### Screening crystals that contain calcium for a set value of band gap

The search concerns 11 crystals that contain calcium. The aim is to find one with a band gap of 5.7 eV ± 0.1 eV, calculating the candidates one at a time with PBE+D3(BJ) in VASP. Earlier calculations provide the following formation energy for the candidates.

| candidate | structure | formation energy (eV/atom) |
|---|---|---|
| CaCdH2F2 | Cmmm | -1.606 |
| CaB2I8 | P-3m1 | -0.579 |
| CaMgPBr | R3m | -1.384 |
| CaMgCd2Cl8 | P2_1/m | -1.706 |
| Na2CaH2Cl2 | P4/mmm | -1.165 |
| CaMgCd2Cl8 | P2/m | -1.706 |
| K2CaH2Cl2 | P4/mmm | -1.339 |
| Ca3Ga2Cl2O5 | I4/mmm | -2.460 |
| CaCdH4O4 | P2/m | -1.519 |
| CaSe3N | R-3 | -0.302 |
| Ca3P2O8 | R-3m | -2.983 |

Earlier results for crystals that contain calcium show that those with a higher formation energy mostly have a smaller band gap. This guides the choice. Starting with CaB2I8, the result is 1.3 eV. The value lies below the target. Next comes Ca3P2O8, which has a lower formation energy, namely -2.983 eV/atom, and gives 5.6 eV. This crystal fulfils the condition. The search ends after two runs.